Target: a volume per atom of 12.89 Å³ for SnO2 (I4_1/amd), within 0.04 Å³. The setting varied is biaxial strain in the (100) plane, and each run uses PET-OMAD-S in UPET 0.3.1. The choice of setting is confined to -4.5, -3, -1.5 and 0 %.

The first run, at 0 %, gives 13.73 Å³. Current value: too high. As stretching a crystal usually gives it more volume, the search turns to -3 %, which returns 13.16 Å³. A straight line through the last two runs reaches the target at about -4.4 %. The nearest available setting is -4.5 %, which gives 12.87 Å³. This is within the tolerance, so the search ends.